Question: at which pressure does the lattice parameter a of FeS2 (Pa-3) reach 5.2717 Å, within 0.0090 Å? The answer is obtained from PBE calculations in GPAW. Calculations are available only at 0, 5, 10, 15 and 20 GPa.

Starting at 0 GPa, the value obtained is 5.4167 Å. The result is too high. The next setting, 10 GPa, was taken on the side indicated by the fact that pressure usually shortens the lattice parameters. It gave 5.3175 Å.

By a linear estimate from the two latest runs, the target lies at about 14.6 GPa. The run is made at 15 GPa, the nearest possible setting, and gives 5.2765 Å. This is within the tolerance of the target, and the search ends.